## Band gap of B2SbAs (R3m) as a function of strain along [0001] under uniaxial stress

The question is which strain along [0001] under uniaxial stress brings the band gap of B2SbAs (R3m) to 0.823 eV, within 0.005 eV. It is answered with optB88-vdW in VASP 6.6.1. The data set covers -2, -1, 0, +1 and +2 % and no other settings.

The first run, at 0 %, gives 0.787 eV. This is below the target, and the direction is not yet known. The next run is at +1 % and gives 0.757 eV. Drawing a straight line through the last two results puts the target near -1.2 %. The closest setting we can use is -1 %. The result is 0.811 eV. Still short of the target. We continue in the same direction to -2 %, which gives 0.823 eV. This matches the target of 0.823 eV within the tolerance. The search stops after four runs.